# Pressure required for a target maximum zone-centre phonon frequency without LO shift in GeC (P3m1)

Which pressure brings the maximum zone-centre phonon frequency without LO shift of GeC (P3m1) to 828.85 cm⁻¹, within 4.00 cm⁻¹? PBEsol calculations in GPAW 26.7.0 are made at several settings to find out. The available settings are limited to 0, 5, 10 and 20 GPa.

Starting at 0 GPa gives a value of 782.89 cm⁻¹. With the extreme setting, the first result was too low. The search therefore continued on the one remaining side with 5 GPa, which gave 806.64 cm⁻¹.

A linear estimate points to roughly 9.7 GPa, so the next run is at the nearest setting, 10 GPa. It gives 828.58 cm⁻¹. This is within the tolerance. The search ends after three runs.